# In5Sb3P2 (Imm2): setting the lattice parameter b by varying the share of In replaced by Ga

For In5Sb3P2 (Imm2), the share of In replaced by Ga is sought at which the lattice parameter b comes to 20.7513 Å (within 0.0700 Å). Calculations with LDA in SIESTA 5.4.2 were used for this. Runs can only be performed at the following settings: 0, 20, 60, 80 and 100 %.

Starting at 0 %, the result is 21.9983 Å.

The first run was made at an extreme of the available settings, and its result was too high. Only settings on one side therefore remain, so 60 % was tried next. This gave 20.9260 Å.

The last step went the right way but not far enough, so 80 % is tried next. It gives 20.8792 Å.

The change was in the right direction but too small, so the next run was made further on, at 100 %. This gives 20.5142 Å.

The search ends without a match. The settings 80 % and 100 % are neighbours and bracket the target of 20.7513 Å, yet both results lie outside the tolerance. 80 % comes closest, giving 20.8792 Å, and linear interpolation places the target at about 87 %.

All runs described above are listed below in the order in which they were carried out.

| share replaced (%) | b (Å) |
|---|---|
| 0 | 21.9983 |
| 60 | 20.9260 |
| 80 | 20.8792 |
| 100 | 20.5142 |